# Notes on pressure and the target lattice parameter c of LiInPCl (R3m)

The lattice parameter c of LiInPCl (R3m) should come to 18.9121 Å (tolerance 0.0900 Å). The pressure is varied, and each setting is calculated with PBE+D3(BJ) in VASP. The available settings are 0, 2, 4 and 8 GPa, and no others can be run.

Starting at 2 GPa, the calculation gives 18.1090 Å.

So far the value is too low. Known from physics: pressure usually shortens the lattice parameters. Next run uses 0 GPa and gives 18.9674 Å. That is within the tolerance of the target, so the search stops here.